For TiRh (P4/mmm), the question is which strain along [001] under uniaxial stress gives a uniaxial stress of 3.99 GPa within 0.50 GPa. It is answered with TM calculations, run in VASP. Only the settings -3, -1.5, +1.5 and +3 % are available for runs.

At +3 %, the first run yields 5.10 GPa. Here the value is too high, and more stretching needs more tensile stress. This points to +1.5 % as the next setting, which yields 2.38 GPa. The search ends without a match. The target, 3.99 GPa, lies between the results of the neighbouring settings +1.5 % and +3 %, and both miss it by more than the tolerance. The nearest is +3 % at 5.10 GPa, and linear interpolation places the target near +2.4 %.